Searching among crystals that contain tantalum for a target band gap

The aim is to find which of 14 crystals that contain tantalum has a band gap of 2.247 eV within 0.200 eV. Calculations with LAK in VASP 6.6.1 treat the candidates one after the other. Before computing these values, we optimize the structures with PBE.

The candidates and their known mean atomic mass are as follows.

```
candidate              mean atomic mass (u)
TaAlO4 (C2/m)                          45.3
ScTaO4 (P2_1/c)                        48.3
K3NaTa2Nb2O12 (P-4m2)                  44.0
TaFeO4 (C2/m)                          50.1
NaLiTa2O6 (R32)                        48.8
HfTaFe4 (P6_3mc)                       97.1
K2TaNbO6 (Fm-3m)                       44.8
LuScTa2O8 (Imm2)                       59.2
TiTaRu2 (P4/mmm)                      107.7
TaNbP2 (P-6m2)                         84.0
CaMg4Ta (P-6m2)                        53.0
TaNbP2 (Pmm2)                          84.0
KNaTa2O6 (P4/mmm)                      52.0
TaGeSnC (Pmm2)                         96.1
```

The choice of candidates follows a trend seen in earlier results for crystals that contain tantalum. In these, a higher mean atomic mass usually comes with a smaller band gap. The search begins with TaFeO4, which yields 1.779 eV. To bring the value up, we move to K3NaTa2Nb2O12, which has a lower mean atomic mass (44.0 u). Its result is 2.387 eV. The crystal thus meets the target of 2.247 eV, and no further candidate is needed.